A target surface energy among films that contain arsenic

Calculations with PBE in VASP are made, candidate by candidate, to find which of 12 films that contain arsenic reaches a surface energy of 1.1 J/m² within 0.1 J/m².

The mean nearest-neighbour distance of each candidate is known from earlier calculations and is listed below.

| candidate | crystal structure | film | mean nearest-neighbour distance (Å) |
|---|---|---|---|
| Al4Sb2AsP(11-20) | R3m | 8.4 Å | 2.504 |
| Al3SbAs2(010) | Imm2 | 12.5 Å | 2.509 |
| Hg2As3I(001) | C2/c | 4.2 Å | 2.605 |
| Ga6AsP5(100) | C2 | 5.9 Å | 2.372 |
| Al2Ga2AsP3(11-20) | R3m | 9.8 Å | 2.374 |
| SrZn2As2(11-20) | P-3m1 | 6.4 Å | 2.622 |
| GaIn2AsP2(010) | Imm2 | 6.2 Å | 2.517 |
| Ru2AsP(010) | Pmc2_1 | 12.9 Å | 2.293 |
| In2SbAs(100) | Pmn2_1 | 6.8 Å | 2.724 |
| Al4GaAs5(100) | Imm2 | 8.1 Å | 2.459 |
| Al2Ga3AsP4(100) | Imm2 | 5.9 Å | 2.370 |
| Al3Ga2As3P2(100) | Imm2 | 8.0 Å | 2.390 |

A trend is known from earlier results for films that contain arsenic: a larger mean nearest-neighbour distance mostly goes with a lower surface energy. It is applied here to guide the choice. Calculation of the first candidate, Al4Sb2AsP(11-20), yields 0.5 J/m². A smaller mean nearest-neighbour distance is sought because the last value is too low. The candidate Ru2AsP(010) (2.293 Å) is taken and gives 1.9 J/m². The last two results, joined by a straight line, point to a mean nearest-neighbour distance of about 2.414 Å. The candidate Al3Ga2As3P2(100), with 2.390 Å, lies closest and gives 0.7 J/m². A linear estimate from the last two results places the target at a mean nearest-neighbour distance near 2.358 Å. The closest remaining candidate is Al2Ga3AsP4(100), at 2.370 Å, which yields 0.8 J/m². The search is closed without a match. A mean nearest-neighbour distance between 2.293 Å and 2.370 Å is called for by the results and the search rule, but none of the untried candidates lies in that interval. The nearest value was found for Al2Ga3AsP4(100) (0.8 J/m²).